This memo tracks a search: for WMoP2I2 (Pmc2_1), what pressure brings the lattice parameter a to 3.4331 Å within 0.0030 Å? Each run uses r2SCAN+D3(BJ) in VASP 6.6.1. Keep in mind that the calculations can only be done at 0, 1, 2 and 4 GPa.

We start at 2 GPa and get 3.4060 Å.

So far the result is too low. We know that pressure usually shortens the lattice parameters, so that points to 0 GPa as the next setting. It gives 3.4340 Å.

The search ends here, since this is within the tolerance. Total: two runs.